The question addressed here is at which biaxial strain in the (001) plane the density of FeCo4Pt3 (I4/mmm) reaches 13.84 g/cm³, within 0.01 g/cm³, and it is answered by PBE calculations in the unnamed code. Calculations are available only at 0, +1, +2 and +3 %, so the answer can be given only in terms of these settings.

The first setting tried is +2 %, which gives 13.74 g/cm³. The present value is too low. Given that stretching a crystal usually lowers its density, the appropriate step is towards +1 %, and the run at that setting returned 13.84 g/cm³. This lies within the tolerance of the target, and the search therefore ends here.